We look for a minimum direct gap of 2.2 eV, within 0.1 eV, among 8 crystals that contain lutetium. Each candidate gets its own PBE calculation in GPAW 26.7.0. Before these calculations, the structures had been relaxed with PBEsol. Each candidate's mean atomic mass is already available. The table shows it:

| candidate | structure | mean atomic mass (u) |
|---|---|---|
| LuPO4 | I4_1/amd | 45 |
| LuSc2BiO6 | P4/mmm | 57 |
| LuNbO4 | P2_1 | 55 |
| LuAl2BiO6 | P4/mmm | 53 |
| K2LuCuI6 | Fm-3m | 108 |
| LuGaO3 | R-3 | 59 |
| LaLuSc2O6 | R3 | 50 |
| LuGa2BiO6 | P4/mmm | 62 |

We rely on a trend seen in crystals that contain lutetium. There, the minimum direct gap is mostly smaller when the mean atomic mass is higher. The trend applies only to crystals that contain lutetium.

First comes LuNbO4. The calculated minimum direct gap is 2.8 eV.

Above target. We move to a higher mean atomic mass and calculate LuGa2BiO6, at 62 u. This gives 2.5 eV.

This is too high. The next candidate should have a higher mean atomic mass. K2LuCuI6, at 108 u, gives 1.8 eV.

The range from 62 u to 108 u is where the wanted mean atomic mass should lie. That range follows from the results so far and the rule that guided the search. It contains no untried candidate. The closest result was 2.5 eV, for LuGa2BiO6. The search ends here without a match.